This section determines, by PBE calculations in Quantum ESPRESSO 7.5, the biaxial strain in the (0001) plane for which the volume per atom of Zn3HgTe2Se2 (P3m1) is 28.182 Å³, within 0.100 Å³. Calculations can be carried out only at the following settings: -3, -1.5, 0, +1.5 and +3 %.

Starting at +3 %, the calculation gives 29.383 Å³.

At this stage the result was too high. It is known that stretching a crystal usually gives it more volume. Accordingly, the search moved to 0 %, where the calculated value was 28.212 Å³. As this is within the tolerance of the target value, no further runs were made. The search required two runs.